For MgZn3SeS3 (R3m), which thickness of a film with (11-20) faces brings the band gap to 2.97 eV, within 0.04 eV? We calculate it with PBE, using Quantum ESPRESSO 7.5. Only 3.9, 5.9, 7.9 and 9.9 Å are possible settings for a run here.

Starting from 9.9 Å, we obtain 2.28 eV. The first run used a setting at the end of the range. Its result was too low. Only settings on one side remain. The next run uses 7.9 Å. It gives 2.46 eV. That step went the right way but not far enough, so we go on to 5.9 Å. It gives 2.56 eV. Right direction, too short a step. At 3.9 Å, further on, we get 2.98 eV. That meets the target: 3.9 Å, with 2.98 eV, after four runs.